Which of 11 films that contain barium has an ionisation energy of 4.041 eV, within 0.100 eV? To find out, I calculated the ionisation energy for one candidate at a time. I used PBE in Quantum ESPRESSO 7.5.

We begin with known values. The following table gives the band gap of each candidate from earlier calculations.

```
candidate,crystal structure,film,band gap (eV)
BaGaCuP2(100),I-4m2,4.0 Å,0.467
BaCa2F6(010),Immm,8.7 Å,5.074
Ba2S3(110),I4_1md,8.6 Å,2.155
BaSrCl2F2(110),Imma,8.6 Å,5.092
BaF2(111),fluorite,18.0 Å,6.110
BaWO4(001),I4_1/a,12.9 Å,4.523
Ba3BiN(10-10),P6_3/mmc,20.2 Å,0.519
BaHfBiSb(11-20),R3m,4.4 Å,0.801
BaO2(001),I4/mmm,13.8 Å,2.426
BaSrZr2O6(100),I-42m,8.8 Å,3.583
BaSrH4(101),P4/mmm,10.6 Å,1.506
```

Among films that contain barium, a larger band gap mostly goes with a higher ionisation energy. This is known from earlier results. It helps us choose the next candidate.

I started with BaO2(001). The calculation gives 4.378 eV.

Since the value is too high, the search moves to a smaller band gap. The next candidate is Ba2S3(110), with 2.155 eV. It gives 4.147 eV.

The value lies above the target. A crystal with a smaller band gap is therefore next. This is BaSrH4(101), at 1.506 eV. The result is 4.084 eV.

The result lies within the tolerance. This crystal is the answer, found after three runs.